The question was what biaxial strain in the (001) plane brings the volume per atom of In2Pt (antifluorite) to 22.94 Å³, give or take 0.04 Å³. I searched for the answer with PBE in GPAW 26.7.0. Of all the settings, only -2, -1, 0, +1 and +2 % are open to me for runs.

At 0 %, the first result was 22.52 Å³.

The value so far was too low. Since stretching a crystal usually gives it more volume, I knew which side to go to, and the next run at +1 % gave 22.71 Å³.

From a linear estimate based on the last two results, the target should lie near +2.2 %. I ran the closest available setting, +2 %, and got 22.93 Å³.

Close enough to the target, so I stopped here.